The question is which strain along [110] under uniaxial stress gives V5SiB2 (I4/mcm) a mean nearest-neighbour distance of 2.204 Å, allowing a deviation of 0.001 Å. I answer it with MACE, at the MACE-MPA-0 level. I can only run calculations at the following settings: 0, +1, +2 and +3 %.

At 0 % the result is 2.198 Å. I next try +1 %, because the current value is too low and stretching a crystal usually moves its atoms apart. The run gives 2.201 Å. The linear estimate through the last two points is +2.0 %. Taking the nearest available setting, +2 %, I obtain 2.204 Å. The result falls inside the tolerance, and I stop the search at this point.